For LaIr2 (cubic Laves), the aim is to locate the biaxial strain in the (001) plane at which the mean nearest-neighbour distance equals 2.870 Å within 0.008 Å. The runs below were done with PBE in GPAW. Calculations for this entry are available only at -4.5, -3, -1.5 and 0 %.

The first run, at -4.5 %, gives 2.772 Å. Given that stretching a crystal usually moves its atoms apart, a result that is too low calls for a move toward -1.5 %. The run there gives 2.852 Å. The last step went the right way but not far enough, so the next run is at 0 %, further on, and gives 2.892 Å. The search ends without a setting inside the tolerance. The target of 2.870 Å lies between the results for -1.5 % and 0 %, which are neighbours among the available settings, but both miss it. The closest is -1.5 %, with 2.852 Å. Interpolating linearly between them places the target at roughly -0.8 %.